The question here is which of 13 crystals of three elements reaches a shear modulus of 59.17 GPa, within 6.00 GPa. Candidates are calculated one after the other with SevenNet-l3i5, using SevenNet.

The table below lists the mean nearest-neighbour distance of each candidate, taken from earlier calculations.

| candidate | structure | mean nearest-neighbour distance (Å) |
|---|---|---|
| Al4As3P | Amm2 | 2.431 |
| TiTaW | Imma | 2.743 |
| La2CdCu2 | Cmmm | 2.852 |
| Ni6Bi5Sb | R32 | 2.642 |
| TiNb3Se8 | C2/m | 2.577 |
| Hf3C2N | I4/mmm | 2.294 |
| TiTaAl2 | Pmmm | 2.816 |
| Ru2SiP | Pmc2_1 | 2.353 |
| Zr4HfN5 | C2/m | 2.261 |
| Bi5SbAs6 | Cm | 2.719 |
| Y2Sc3N5 | R-3m | 2.323 |
| ZrTiC2 | P4/nmm | 2.196 |
| Sc3AlO6 | R32 | 1.995 |

Among crystals of three elements, earlier results suggest that the shear modulus mostly falls as the mean nearest-neighbour distance rises. The search uses this to choose the next candidate. The search begins with Al4As3P, which gives 32.78 GPa. To bring the result up, the search picks a crystal with a smaller mean nearest-neighbour distance: Hf3C2N (2.294 Å). It gives 155.88 GPa. By a linear estimate from the last two results, the target corresponds to a mean nearest-neighbour distance near 2.402 Å. The closest remaining candidate is Ru2SiP (2.353 Å), which yields 62.18 GPa. It matches the target of 59.17 GPa, so the search ends here.